This example shows how to search for the biaxial strain in the (001) plane that brings the minimum direct gap of Na2TaNbO6 (P4/mmm) to 4.722 eV, within 0.010 eV. Each run is a PBE0@PBE calculation in GPAW. Before these calculations, the crystal structures were relaxed with a different method, PBEsol. We are limited to a fixed set of settings here, namely -4.5, -3, -1.5 and 0 %, so no other values can be chosen.

Our first calculation is at 0 %. The result is 4.592 eV. Our first run sat at one end of the range of settings, and the value it gave was too low. The only way forward is towards the other end, so we try −1.5 % next and obtain 4.653 eV. A straight line through the last two runs reaches the target at about −3.2 %. The nearest setting available is −3 %, which gives 4.728 eV. This is within the tolerance, so the search ends here.